Among 10 films that contain selenium, we search for one whose electron affinity equals 3.930 eV to within 0.030 eV. Each candidate is calculated in turn with HSE06@PBE in GPAW 26.7.0. The structures used here had previously been relaxed with r2SCAN.

Earlier calculations provide the band gap for all of the candidates, summarised in the table that follows.

| candidate | crystal structure | film | band gap (eV) |
|---|---|---|---|
| Pb4TeSeS2(100) | C2/m | 14.1 Å | 1.7 |
| CdSe(10-10) | wurtzite | 14.9 Å | 1.8 |
| CdPbSe2(10-10) | P6_3mc | 11.0 Å | 2.0 |
| GaAgSe2(110) | I-42d | 6.3 Å | 2.4 |
| PbSe(001) | rock salt | 9.2 Å | 1.2 |
| ZnSe(10-10) | wurtzite | 10.5 Å | 2.7 |
| MgHgTeSe(11-20) | R3m | 4.4 Å | 2.8 |
| BeSe(110) | zinc blende | 9.2 Å | 3.1 |
| ZnCd2Se2S(100) | I-4m2 | 10.5 Å | 2.2 |
| MgHgSe2(11-20) | R3m | 4.3 Å | 2.8 |

Among films that contain selenium, a larger band gap has mostly gone together with a smaller electron affinity in earlier results, and the search makes use of this.

A first calculation on CdSe(10-10) yields 4.456 eV. This is too high, so a crystal with a larger band gap is chosen next: MgHgTeSe(11-20), with a band gap of 2.8 eV. It gives 3.303 eV. Drawing a straight line through the two most recent results, the target corresponds to a band gap of roughly 2.3 eV. Of the candidates left, ZnCd2Se2S(100) (2.2 eV) is nearest, and its result is 4.044 eV. A straight line through the last two results puts the target at a band gap of about 2.3 eV. Among the remaining candidates, GaAgSe2(110) comes nearest, at 2.4 eV, and it gives 3.942 eV. Since this result falls within the tolerance, this is the crystal that was sought, found after four runs.